How the share of In replaced by Ga sets the formation energy of In4AsN3 (Cm)

This section asks which share of In replaced by Ga gives In4AsN3 (Cm) a formation energy of -0.097 eV/atom, within 0.020 eV/atom. Each run is a PBEsol calculation in Quantum ESPRESSO. Runs are only possible at the following settings: 0, 25, 50, 75 and 100 %.

At 25 %, the starting point, the result is 0.046 eV/atom. This is too high, and a single run does not show which way to go, so a second run follows at 75 %. It gives -0.097 eV/atom. With the result inside the tolerance around the target of -0.097 eV/atom, the search is complete.